# Selection from crystals of three elements by effective electron mass

The aim is to find, among 9 crystals of three elements, one with an effective electron mass of 0.6 mₑ, within 0.1 mₑ. Candidates are calculated one by one with PBEsol in FLEUR. The crystal structures had been relaxed beforehand with PBE. Candidates and their minimum direct gap, from prior calculations:

<table>
<tr><th>candidate</th><th>minimum direct gap (eV)</th></tr>
<tr><td>Al2SbAs (P-4m2)</td><td>0.6</td></tr>
<tr><td>PbTiO3 (R3m)</td><td>2.5</td></tr>
<tr><td>GeSnN2 (Ima2)</td><td>1.5</td></tr>
<tr><td>HgHF (half-Heusler)</td><td>1.2</td></tr>
<tr><td>YGa2N3 (Immm)</td><td>0.8</td></tr>
<tr><td>Sr3CdF8 (Pm-3m)</td><td>4.7</td></tr>
<tr><td>LiPbI3 (cubic perovskite)</td><td>1.3</td></tr>
<tr><td>Ca2PbCl6 (P-3m1)</td><td>4.0</td></tr>
<tr><td>CsSrI3 (cubic perovskite)</td><td>3.7</td></tr>
</table>

In earlier results for crystals of three elements, the effective electron mass is mostly larger when the minimum direct gap is larger. This is used to choose the next candidate.

For CsSrI3, the first candidate, the effective electron mass comes out as 0.3 mₑ. The result falls short of the target. Next is a crystal with a larger minimum direct gap, Sr3CdF8 (4.7 eV), which gives 0.6 mₑ. This is the crystal sought, and the search ends.